The question is which pressure gives Sc2AlGaO6 (P-6m2) a mean nearest-neighbour distance of 1.8956 Å, within a tolerance of 0.0020 Å. Each step is a calculation with LDA, carried out in VASP. Because runs can only be performed at 0, 4, 8, 12 and 16 GPa, the question comes down to choosing among these settings.

The search begins at 0 GPa, where the result is 1.9222 Å. It is known that pressure usually brings the atoms closer together. Since the value found so far is too high, the search shifts accordingly to 4 GPa, where the result is 1.9104 Å.

A straight line through the last two runs reaches the target at about 9.0 GPa. The nearest available setting is 8 GPa, which gives 1.8994 Å. The direction was right and the distance too short. Going on to 12 GPa gives 1.8893 Å. Settings 8 GPa and 12 GPa sit next to each other in the available range, and the target of 1.8956 Å falls between their results. Neither is close enough to count, however. The best that can be offered is 8 GPa, which gives 1.8994 Å, together with a linear estimate of about 9.5 GPa for where the target would be reached.